From a pool of 9 crystals of three elements, one candidate at a time is calculated with PBEsol+D3 in PySCF, with the goal of finding an effective hole mass of 0.13 mₑ to within 0.03 mₑ. Prior to these calculations, all structures were relaxed using PBEsol.

The table below gives the band gap of each candidate, taken from previous calculations.

| candidate | band gap (eV) |
|---|---|
| ZnCd3Te4 (P-43m) | 0.79 |
| BaSeS3 (P2_1/m) | 0.70 |
| Cs3KI4 (Pm-3m) | 3.68 |
| CsK3I4 (Pm-3m) | 3.58 |
| ZnCd3S4 (P-43m) | 1.15 |
| Al3As2P (Cmc2_1) | 1.73 |
| B12SbP (R3m) | 2.57 |
| ZnCd3Se4 (P-43m) | 0.58 |
| Al6AsP5 (P3m1) | 1.15 |

In the case of crystals of three elements, earlier work shows that a larger band gap is largely associated with a larger effective hole mass, and the search is steered accordingly.

1. We begin with Al6AsP5, for which the effective hole mass is 0.38 mₑ.
2. Since the result lies above the target, the next candidate should have a smaller band gap. The choice is ZnCd3Se4 (0.58 eV), giving 0.15 mₑ.

After two runs, ZnCd3Se4 is found to give 0.15 mₑ, within tolerance of the target.